# Selecting from crystals of space group Cm that contain nitrogen by band gap

This record asks which of 12 crystals of space group Cm that contain nitrogen has a band gap of 0.799 eV, to within 0.030 eV. The band gap is calculated for one candidate at a time with rev-vdW-DF2 in VASP. Values of mean nearest-neighbour distance from earlier calculations are listed for every candidate below.

| candidate | mean nearest-neighbour distance (Å) |
|---|---|
| InB5N6 | 1.5128 |
| GaB4As2N3 | 1.6021 |
| AlB4P2N3 | 1.5756 |
| AlB4As2N3 | 1.5977 |
| B3PN2 | 1.5471 |
| AlIn3B2N6 | 1.7526 |
| CrMoN3F3 | 1.7735 |
| GaB5P2N4 | 1.5762 |
| AlBAsN | 1.7878 |
| AlGa3Sb2N2 | 2.1524 |
| InB4As2N3 | 1.6230 |
| Ga2AsN | 2.1024 |

Among crystals of space group Cm that contain nitrogen, a larger mean nearest-neighbour distance has mostly gone with a smaller band gap in earlier results. The search used this as a guide.

1. AlB4P2N3 is calculated first and gives 0.657 eV.
2. To bring the value up, a candidate with a smaller mean nearest-neighbour distance is needed. InB5N6, whose mean nearest-neighbour distance is 1.5128 Å, gives 2.309 eV.
3. With the result too high, the next choice is B3PN2, which has a larger mean nearest-neighbour distance (1.5471 Å). The calculation gives 0.810 eV.

This crystal is therefore the one sought, and the search ends here.